# Search for the share of O replaced by S that yields a target band gap in Ba2ZrHfO6 (P4/mmm)

The share of O replaced by S at which the band gap of Ba2ZrHfO6 (P4/mmm) reaches 1.75 eV, within 0.30 eV, is determined from AM05 calculations performed with VASP. The crystal structures were not relaxed in these calculations but taken from a prior relaxation with PBE. The search was confined to the discrete settings 0, 16.7, 50, 91.7 and 100 %.

At 16.7 %, a value of 2.41 eV is obtained.

Since the value is too high and its dependence on the setting is not yet known, a run at 50 % is added, giving 0.98 eV.

No setting meets the tolerance. The neighbouring settings 16.7 % and 50 % give results either side of the target of 1.75 eV, but neither lies close enough. The nearer is 16.7 %, with 2.41 eV, and a straight line between the two results reaches 1.75 eV at about 32.1 %.